## Tuning the mean nearest-neighbour distance of InSe (single layer) by strain along a shortest lattice vector under uniaxial stress

The question is at which strain along a shortest lattice vector under uniaxial stress the mean nearest-neighbour distance of InSe (single layer) reaches 2.6605 Å, within 0.0010 Å. It is answered by calculations with PBEsol in VASP. At settings other than 0, +1, +2 and +4 %, no runs could be done.

The first run, at 0 %, gives 2.6496 Å. It is known that stretching a crystal usually moves its atoms apart. With the current value too low, the search therefore moves to +1 %, where the result is 2.6549 Å. By a linear estimate based on the last two runs, the target lies at about +2.1 %. The next run is therefore at +2 %, with the result 2.6605 Å. This result is close enough to the target of 2.6605 Å, so the search stops here, after three runs in total.

The runs described above are listed below in the order in which they were carried out.

\begin{tabular}{lr}
\hline
strain (\%) & mean nearest-neighbour distance (Å) \\
\hline
0 & 2.6496 \\
1 & 2.6549 \\
2 & 2.6605 \\
\hline
\end{tabular}